The aim was a Fermi velocity of 5.561 ×10⁵ m/s for AlRu (CsCl type), with a tolerance of 0.007 ×10⁵ m/s, reached by varying the strain along [001] under uniaxial stress. All runs were done in VASP at the rev-vdW-DF2 level. Runs were available for -3.6, -2.4, -1.2 and 0 %, and only for these.

The run at 0 % came first and yielded 5.540 ×10⁵ m/s.
The first run used a setting at one end of the range and gave a value that was too low. The search therefore moved to the only side left and tried -1.2 %, which gave 5.562 ×10⁵ m/s.
With this the target of 5.561 ×10⁵ m/s was met within the tolerance, and the search stopped.